We want the number of layers that brings the ionisation energy of PbI2 (P6_3mc) to 6.82 eV, with a tolerance of 0.01 eV. To find it, we run calculations with HSE06@PBE in GPAW 26.7.0 at several settings. The structures used here were relaxed beforehand with r2SCAN+D3(BJ). For this exercise, a calculation can be done at 1, 2, 3 and 4 layers, but not in between or beyond these values.

The first run, at 4 layers, gives 6.63 eV. We began at one end of the range and got a value below the target. The search can only continue in one direction now. Trying 3 layers gives 6.68 eV. Since the last change went the right way but not far enough, the next setting is 2 layers. It gives 6.75 eV. We moved in the right direction, just not far enough. The next run, at 1 layer, gives 6.82 eV. This meets the target of 6.82 eV within the tolerance, which took four runs in all.